On the pressure at which LaCrAsO (P4/nmm) attains a set maximum atomic spin moment

Sought: the pressure at which the maximum atomic spin moment of LaCrAsO (P4/nmm) reaches 2.35 μB, within 0.01 μB. This is answered by calculations with LDA in CP2K. The geometries used here come from an earlier relaxation with PBEsol. Runs can be performed at the following settings only: 0, 1.5, 3, 4.5 and 6 GPa.

The first run is made at 0 GPa. Result: 2.46 μB. An extreme setting was used first and produced a result above the target. Only one side of the range is left to search. 1.5 GPa gave 2.44 μB. Progress was made in the right direction, but more is needed. A run at 3 GPa gives 2.41 μB. The last two runs, joined by a straight line, point to about 6.0 GPa. At 6 GPa, the nearest available, 2.35 μB is obtained. This is close enough to the target. The search was completed in four runs.